### Search over strain along [010] under uniaxial stress for a target transverse strain in NbRh (Pmma)

At which strain along [010] under uniaxial stress does the transverse strain of NbRh (Pmma) come to −0.62 %, within 0.06 %? This is determined by calculations with PBEsol in VASP. The available settings are limited to -2, -1, +1 and +2 %, and no runs are possible in between.

Starting at +1 %, the result is −0.30 %.

Status: the value is too high. It is known that a crystal that is stretched in one direction usually shrinks across it. Setting +2 % lies on the side this indicates, and its result is −0.62 %.

The search ends here, since the result is close enough to the target. Total: two runs.